# Finding the share of Ni replaced by Pt that gives FeCoNi2 (P4mm) a target lattice parameter a

For FeCoNi2 (P4mm) we ask which share of Ni replaced by Pt gives a lattice parameter a of 2.587 Å within 0.010 Å. The answer comes from a series of PET-OMat-S calculations carried out in UPET. The available settings are 0, 25, 50, 75 and 100 %, and no others can be used for a run.

We start at 0 % and obtain 2.482 Å. The first run used a setting at one end of the range, and its value came out too low. That leaves only settings on one side, so the next run uses 25 %, which gives 2.539 Å.

A straight line through the last two runs reaches the target at about 46 %. The nearest setting available is 50 %, and it gives 2.582 Å. This is close enough to 2.587 Å, so the search is complete after three runs.